**Finding the biaxial strain in the (001) plane that gives Al5Ru3Mo3 (Cm) a target density**

The task is to find the biaxial strain in the (001) plane that gives Al5Ru3Mo3 (Cm) a density of 7.54 g/cm³, to within 0.02 g/cm³. The runs use PET-OMat-S in UPET. Calculations are available only at the following settings: -2.4, -1.2, 0, +1.2 and +2.4 %.

Starting at -1.2 %, the run gives 7.44 g/cm³.
The value so far is too low. Since stretching a crystal usually lowers its density, the next run moves to -2.4 %, which gives 7.53 g/cm³.
Here the result meets the tolerance, and the search ends.